This search concerns AlIn3As4 (P-43m). We want its minimum direct gap to come to 0.75 eV, within 0.01 eV, by choosing the shear strain between [110] and [001]. Each setting is calculated with LAK in VASP. The crystal structures were relaxed beforehand with PBE. Settings in between cannot be run. The allowed settings are 0, +1.5, +3 and +4.5 %.

We begin with 0 %. This gives 0.92 eV. The first run was made at an extreme setting. Its result was too high. That leaves only the settings on one side. The next choice is +3 %, which gives 0.81 eV. The last two runs give a linear estimate of about +4.6 %. The nearest available setting is +4.5 %. There we get 0.75 eV. This result matches 0.75 eV within the tolerance. So the search is complete.